At which biaxial strain in the (100) plane does the minimum direct gap of Mg2SiSnN4 (I-4) come to 2.186 eV, within 0.010 eV? Runs with PBEsol in GPAW 26.7.0 were made to find out. Relaxation of the structures had been done with PBE, ahead of the calculations listed here. No runs were possible between or beyond the listed settings, which were -1.5, -0.75, 0, +0.75 and +1.5 %.

The first run, at 0 %, gave 2.350 eV.

Too high so far. One run alone could not show the direction, and a second was made at +1.5 %, with 2.186 eV.

This was within the tolerance, and the search ended after two runs.